To find the biaxial strain in the (001) plane at which the volume per atom of HfSiGeN4 (Cm) comes to 11.527 Å³ (within 0.030 Å³), I did a series of PBE calculations with Quantum ESPRESSO. Runs are possible at -2.4, -1.2, 0, +1.2 and +2.4 % and at no setting in between.

First I tried 0 % and got 11.389 Å³. With the current value too low, and given that stretching a crystal usually gives it more volume, the sensible next step was +1.2 %. It produced 11.547 Å³.

This lands close enough to the target of 11.527 Å³, and the search ended after two runs. For exactly 11.527 Å³, interpolating between the runs suggests roughly +1.05 %.